A screen of crystals that contain barium by mean nearest-neighbour distance

Among 10 crystals that contain barium, the question is which has a mean nearest-neighbour distance of 2.13 Å, within 0.04 Å. To answer it, candidates are calculated in turn with PET-OMAD-S in UPET.

The table below lists each candidate with its mean atomic mass, which is known in advance.

| candidate | structure | mean atomic mass (u) |
|---|---|---|
| Ba3SrO4 | Pm-3m | 70.45 |
| BaWO3 | cubic perovskite | 73.83 |
| BaAl2In2 | Imm2 | 84.19 |
| BaSrHgBi2 | P3m1 | 168.70 |
| Ba2AgSb | Heusler | 126.07 |
| Ba3SrCa2Mo2O12 | P-4m2 | 48.18 |
| BaZnAsF | P4/nmm | 74.16 |
| BaHfAg2Sb4 | P4mm | 127.33 |
| BaAuAs | P6_3/mmc | 136.41 |
| BaFe2P2 | I4/mmm | 62.19 |

Within crystals that contain barium, the mean nearest-neighbour distance has mostly been larger where the mean atomic mass is higher, according to earlier results. This rule, limited to crystals that contain barium, steers the choice of candidates.

The first candidate is BaWO3, with a mean nearest-neighbour distance of 2.18 Å. The value is too high. A lower mean atomic mass should help, so Ba3SrO4 (70.45 u) is next. Its result is 2.71 Å. Contrary to the rule of thumb, Ba3SrO4 takes the value further from the target. Clearly the mean atomic mass is not the only factor, and we go on. Since the result lies above the target, we turn to a crystal with a lower mean atomic mass. This is Ba3SrCa2Mo2O12, at 48.18 u, and it gives 2.15 Å. The search ends with this crystal, after three runs.